Here is how I found the pressure at which Nb2C (Pnma) has a density of 8.05 g/cm³, to within 0.02 g/cm³. All runs were done with PBEsol in the unnamed code. I should add that I can only run the calculations at -2, -1, 0, 0.3, 0.7, 1.5, 3, 5, 7.5 and 10 GPa and at nothing in between.

I started at 0 GPa and got 7.95 g/cm³.
Since the value was too low and pressure raises the density, the sensible next step was 1.5 GPa. It gave 8.00 g/cm³.
The last two runs, joined by a straight line, point to about 3.00 GPa. I ran the nearest setting available, 3 GPa, which came out at 8.05 g/cm³.
Since this lies within the tolerance, the search was complete after three runs.

Below is the full list of those runs, kept in the order in which they were made.

| pressure (GPa) | density (g/cm³) |
|---|---|
| 0 | 7.95 |
| 1.5 | 8.00 |
| 3 | 8.05 |